Runs with PBEsol in VASP were carried out on Na2Se (antifluorite) to find the pressure that gives a band gap of 2.194 eV, within 0.010 eV. Calculations can be carried out only at the following settings: 0, 1, 2 and 3 GPa.

A first run was made at 1 GPa, giving 2.105 eV. As the value is too low and the direction could not yet be judged, a second run was carried out at 0 GPa. A value of 2.007 eV was obtained. According to a straight line through the last two points, the target lies at about 1.9 GPa. A run at the nearest setting, 2 GPa, yielded 2.193 eV. The result lies within the tolerance of the target, and no further runs are made. In total, three runs were required.